# Finding the pressure that gives Al (fcc) a target density

The question is at which pressure the density of Al (fcc) reaches 3.00 g/cm³, within 0.02 g/cm³. This is answered by calculations with PBEsol in ABINIT. Runs can only be performed at the following settings: 0, 3, 6, 9 and 12 GPa.

The initial run was done at 12 GPa and yields 3.10 g/cm³.

The value so far is too high. Since pressure raises the density, the next run uses 6 GPa, which gives 2.95 g/cm³.

The linear estimate based on the last two points is about 8.0 GPa. Since 9 GPa is the nearest setting that can be used, it was run next and yields 3.03 g/cm³.

No available setting reaches the target of 3.00 g/cm³ within tolerance. It is bracketed by the neighbouring settings 6 GPa and 9 GPa, of which 9 GPa is closer, with 3.03 g/cm³. From a straight line between the two results, the target would be met at about 7.9 GPa.